Calculations with PBE in VASP 6.6.1 are used to find the thickness of a film with (001) faces at which KNaTe (Pnma) has a mean nearest-neighbour distance of 3.140 Å, within 0.004 Å. Calculations can be performed at 4.7, 9.4, 14.1 and 18.8 Å only.

The initial run is made at 9.4 Å and gives 3.177 Å. Too high, but a single run cannot show which way to move. The second run, at 14.1 Å, yields 3.211 Å. The last step went the wrong way. The next run is at 4.7 Å, on the other side, and gives 3.141 Å. With this result inside the tolerance, the workflow finishes after three runs.

For reference, the runs described above appear below in the order of execution.

```
thickness (Å)  mean nearest-neighbour distance (Å)
9.4                                          3.177
14.1                                         3.211
4.7                                          3.141
```